A target ionisation energy among films with (010) faces

The task: find one of 15 films with (010) faces whose ionisation energy is 5.49 eV, within 0.10 eV. We calculate candidates one by one with r2SCAN in VASP 6.6.1.

For each candidate, earlier calculations provide the band gap. We list these values below.

```
candidate         crystal structure    film  band gap (eV)
AlGa3As2P2(010)                  Cm   7.9 Å            1.5
HfO2(010)                    P2_1/c   5.2 Å            2.4
LaTaO4(010)                    P2/c  17.0 Å            4.4
Al4As3P(010)                     Cm   9.9 Å            2.0
Cd4PbS5(010)                   C2/m   7.8 Å            1.2
BeCd4Te3Se2(010)                 Cm   4.3 Å            2.5
ThTi2O6(010)                   C2/m   7.6 Å            3.6
CsBaI3(010)                    Pnma  10.5 Å            4.2
PbSO3(010)                   P2_1/m  10.6 Å            3.5
GaAlSb2(010)                 Pmc2_1  22.5 Å            0.8
TiSiO4(010)                  Pmc2_1  15.3 Å            3.5
SnSiO4(010)                    Cmmm   9.7 Å            2.0
Tl3AsSe2S(010)                   Cm   4.8 Å            2.2
NaCdSb(010)                    Pnma  11.8 Å            0.6
CdBiS2Br(010)                  C2/m   8.0 Å            2.3
```

Among films with (010) faces, a larger band gap mostly goes with a higher ionisation energy, as earlier results show. This guides our next pick.

Candidate one is NaCdSb(010). The calculation gives 4.06 eV. The result lies below the target. The next candidate needs a larger band gap. We take CdBiS2Br(010) (2.3 eV) and get 6.39 eV. A straight line through the last two results puts the target at a band gap of about 1.6 eV. AlGa3As2P2(010) comes nearest among those left, with 1.5 eV. It gives 5.52 eV. This is the crystal we are looking for, so the search ends.